## Finding a wanted Debye temperature among crystals of three elements

Among 10 crystals of three elements, I wanted to find one with a Debye temperature of 285 K, allowing 10 K. Rather than calculating all of them, I computed the Debye temperature with PBE in VASP 6.6.1 for one candidate after another.

The following table shows the mean atomic mass for each candidate, known in advance.

```
candidate     structure  mean atomic mass (u)
Zn2SeS            P-4m2                  60.4
Zn6Se5S              Cm                  68.3
HfSnO4             Cmmm                  60.2
LiAgS      half-Heusler                  49.0
Cs2HfCl6          Fm-3m                  73.0
Zr3PtS8            R-3m                  60.4
Y2Te2Se           P-6m2                 102.4
NaScPd2          P4/mmm                  70.2
TaAlO4             Cmmm                  45.3
Zn3TeS2           I-4m2                  64.6
```

For crystals of three elements, previous results indicate that the Debye temperature is mostly lower when the mean atomic mass is higher. This tells me which candidate to take next. The first candidate is HfSnO4, with a Debye temperature of 495 K. The result is above the target. Moving to a higher mean atomic mass, I took Cs2HfCl6, at 73.0 u, which gives 114 K. A linear estimate from the last two results places the target near a mean atomic mass of 67.3 u. The closest remaining candidate is Zn6Se5S (68.3 u), which gives 279 K. I stop here, since this crystal meets the target of 285 K.